### Finding a crystal with a target transverse speed of sound among crystals with the half-Heusler structure that contain germanium

Which of 8 crystals with the half-Heusler structure that contain germanium has a transverse speed of sound of 2.30 km/s, within 0.06 km/s? The transverse speed of sound is computed one candidate at a time with LDA in Quantum ESPRESSO.

Known mean atomic mass of each candidate:

```
candidate	mean atomic mass (u)
ZrPtGe	119.6
CaMgGe	45.7
SrMgGe	61.5
TiPdGe	75.6
ZrPdGe	90.1
AlCuGe	54.4
LiAlGe	35.5
TiNiGe	59.7
```

The choice uses a trend from earlier results for crystals with the half-Heusler structure that contain germanium: where the mean atomic mass is higher, the transverse speed of sound is mostly lower.

First up: AlCuGe, giving 1.34 km/s.

As the value fell short of the target, LiAlGe, whose mean atomic mass is lower at 35.5 u, was calculated next and gave 3.94 km/s.

A straight line through the last two results puts the target at a mean atomic mass of about 47.4 u. Closest among those left is CaMgGe (45.7 u), which gives 3.25 km/s.

Result: nothing found. To reach 2.30 km/s, the crystal would need a mean atomic mass in the range 45.7 u to 54.4 u, judging by the runs so far and the search rule. None of the candidates not yet tried lies there. The closest was CaMgGe, with 3.25 km/s.